# Computational search for a given mean nearest-neighbour distance in crystals that contain lithium

From a set of 8 crystals that contain lithium, a crystal with a mean nearest-neighbour distance of 2.68 Å, within 0.03 Å, is to be found by successive LDA calculations with SIESTA.

The table below lists the previously known mean atomic mass of each candidate.

```
candidate          mean atomic mass (u)
Li2InSn (Heusler)                  61.9
LiS (P6_3/mmc)                     19.5
Li2InPd (F-43m)                    58.8
Li3Bi (Fm-3m)                      57.4
LiFePO4 (Pnma)                     22.5
Li2CuSb (F-43m)                    49.8
LiSbS2 (Pmmm)                      48.2
LiZnN (P4/nmm)                     28.8
```

The choice of candidates is guided by earlier results for crystals that contain lithium, in which those with a higher mean atomic mass mostly show a larger mean nearest-neighbour distance.

1. A value of 2.43 Å is obtained for LiSbS2, the first candidate.
2. The result lies below the target, and the next candidate is therefore Li2InPd, whose mean atomic mass is higher at 58.8 u. A value of 2.71 Å is obtained.

This result is within the tolerance, so this crystal was identified as the one sought.